Band gap across crystals that contain oxygen and the search for a target value

We want to find, among 11 crystals that contain oxygen, one with a band gap of 2.5 eV, give or take 0.1 eV. I calculate the band gap with PBE in SIESTA 5.4.2 for one candidate after the other. The table below lists the formation energy for each candidate, taken from earlier calculations.

```
candidate          formation energy (eV/atom)
ScSn2BiO6 (Imm2)                        -1.54
CaCoSO (Cmcm)                           -1.49
BaZr2PbO6 (Cmmm)                        -3.05
Na2Bi2S3O (Imm2)                        -0.85
KLaRu2O6 (P4/mmm)                       -1.86
V2Cd2O7 (C2/m)                          -2.04
Mg2HfGeO6 (Cm)                          -2.50
RhO2 (fluorite)                         -0.56
TaAlO4 (I-4m2)                          -2.89
CaZr2PbO6 (Amm2)                        -2.94
Y4Ti3SnO14 (R-3m)                       -3.19
```

For crystals that contain oxygen, earlier results suggest that the formation energy and the band gap mostly move in opposite directions: a higher formation energy tends to mean a smaller band gap. I chose the candidates with this in mind.

Starting with Na2Bi2S3O, the result was 0.3 eV. That is too low, so the next candidate has a lower formation energy: V2Cd2O7, with -2.04 eV/atom. It gave 2.4 eV. Since that is close enough to 2.5 eV, this crystal is the one the search was meant to find, and the search ends after two runs.